Calculations with r2SCAN in VASP are used to find a biaxial strain in the (001) plane for TiAs (rock salt). At that setting, the density of states near the Fermi level should equal 0.698 states/eV per atom within 0.005 states/eV per atom. Only the settings -4.5, -3, -1.5 and 0 % can be computed. Values between them are not available.

At 0 %, the starting point, the value is 0.765 states/eV per atom. The value from the first run is too high. That run used the outermost setting, so nothing lies further in that direction. We therefore turn to -3 %, and obtain 0.708 states/eV per atom. The value approached the target without reaching it. We therefore go on to -4.5 %, which yields 0.681 states/eV per atom. The settings -4.5 % and -3 % are neighbours, and the target of 0.698 states/eV per atom lies between their results. Neither result is within the tolerance. The closest is -3 %, with 0.708 states/eV per atom. A straight line between the two results reaches the target at about -3.6 %.